The shear modulus is to be calculated, candidate by candidate, for 16 crystals that contain magnesium until one matches 41.85 GPa within 2.00 GPa. All runs use PBEsol in VASP 6.6.1.

Previous calculations provide the following values of volume per atom for the candidates:

```
candidate,structure,volume per atom (Å³)
Mg3SbAs,Cmme,25.90
Mg3GaP,Pm-3m,22.73
Mg4ZrSnO8,F-43m,11.37
MgZn2Se3,P-3m1,19.01
BaMgS2,P4/mmm,26.00
Sr2Mg3As2O2,I4/mmm,18.46
MgBeO2,P3m1,9.43
RbMgBi,P4/nmm,35.08
LiMg2Ag3,P-3m1,16.94
BaSrMg4Sb4,C2/m,30.71
BaMgAg2P2O8,P-3m1,12.35
Mg6TeSeS4,P3,24.64
KMgHBr2,Pmmm,22.77
MgZn3O4,P4/mmm,9.66
Li2Mg2BiAs,P-4m2,22.36
MgZnCd2S4,Cm,22.78
```

Among crystals that contain magnesium, previous calculations indicate that those with a larger volume per atom tend to have a lower shear modulus. The search uses this trend. Starting with Sr2Mg3As2O2, we obtain a shear modulus of 48.99 GPa. To lower the result, the search moves to a larger volume per atom with Mg3GaP (22.73 Å³), which gives 20.23 GPa. Drawing a straight line through the last two results suggests a volume per atom near 19.52 Å³. The nearest remaining candidate is MgZn2Se3 (19.01 Å³), giving 40.49 GPa. No further candidates need to be examined, since this crystal meets the tolerance.